The question is which pressure gives BaPbSO2 (P4/mmm) a density of 6.63 g/cm³, with a tolerance of 0.02 g/cm³. Runs with PBE in CP2K 2026.2 settle it. The setting must come from the list 0, 1.5, 3 and 4.5 GPa, as these are the only values at which a run is possible.

The first run, at 0 GPa, gives 6.36 g/cm³. The value so far is too low. Since pressure raises the density, the next run moves to 3 GPa, which gives 6.64 g/cm³.

This lies within the tolerance, and the search ends after two runs. An interpolation between the runs puts the exact value of 6.63 g/cm³ near 2.89 GPa.